The task is to find the share of Si replaced by C at which Si3Ge (P-4m2) has a density of 4.06 g/cm³, to within 0.07 g/cm³. Each run uses PBEsol in VASP 6.6.1. Runs can only be done at 0, 33.3, 50, 83.3 and 100 %. Nothing in between is available.

A first run at 50 % gives a value of 4.19 g/cm³. The first value lies above the target. Which way to move is not yet known, so a second run follows at 100 %, with 5.30 g/cm³.

Moving in the opposite direction, to 33.3 %, gives 3.84 g/cm³. No available setting meets the tolerance. The neighbours 33.3 % and 50 % bracket 4.06 g/cm³, and of these 50 % comes closest at 4.19 g/cm³. Linear interpolation puts the target near 44 %.